Which of the crystals that contain calcium has the wanted mean nearest-neighbour distance

We search 13 crystals that contain calcium for a mean nearest-neighbour distance of 2.9475 Å, with a tolerance of 0.0500 Å. Candidates are calculated one by one using r2SCAN in VASP. The following table gives the known mean atomic mass for each candidate.

| candidate | structure | mean atomic mass (u) |
|---|---|---|
| Ca4InBi | P4mm | 81 |
| CaMgHN | I-4m2 | 20 |
| CaP3 | C2/m | 33 |
| CaMg4PbS6O24 | P-3 | 26 |
| Ca3AsBr3 | Pm-3m | 62 |
| CaPt5 | P6/mmm | 169 |
| CaWSe4 | I4_1/a | 90 |
| SrCa2Se3 | P-3m1 | 67 |
| CaMgGe | half-Heusler | 46 |
| CaMgMn3O8 | Cm | 27 |
| CaCo2As2 | I4/mmm | 62 |
| CaMoSnO6 | P312 | 39 |
| Ca2AuSb | Heusler | 100 |

Within crystals that contain calcium, earlier results show that the mean nearest-neighbour distance is mostly larger when the mean atomic mass is higher. Candidates are chosen with this in mind.

For CaMoSnO6, the first candidate, the calculation gives 1.9941 Å.

Since the value is below the target, the next choice is Ca2AuSb, whose mean atomic mass is higher at 100 u. The result is 3.2475 Å.

Drawing a straight line through the last two results gives a mean atomic mass of about 85 u for the target. Next, then, is Ca4InBi (81 u), with 3.2544 Å.

The rule of thumb fails for Ca4InBi, whose result moved away from the target. Since the mean atomic mass is not the only factor, we keep searching. Since the value is above the target, the next choice is Ca3AsBr3, whose mean atomic mass is lower at 62 u. The result is 2.9644 Å.

The result matches the target of 2.9475 Å, so this is the crystal sought. The search ends after four runs.